**Finding the thickness of a film with (11-20) faces at which Mg2Hg2SeS3 (R3m) reaches a target mean nearest-neighbour distance**

This search varies the thickness of a film with (11-20) faces for Mg2Hg2SeS3 (R3m) until its mean nearest-neighbour distance comes within 0.003 Å of 2.454 Å. Each run uses PBE in the unnamed plane-wave code. Runs are possible only at 4.2, 6.3, 8.4 and 10.5 Å.

Starting at 8.4 Å, the calculation returns 2.462 Å. The value is too high. To learn which way it moves, we run at 4.2 Å as well and obtain 2.408 Å. Since the results at 4.2 Å and 8.4 Å bracket the target, we try 6.3 Å in between and get 2.455 Å. The value falls within the tolerance. No further run is needed.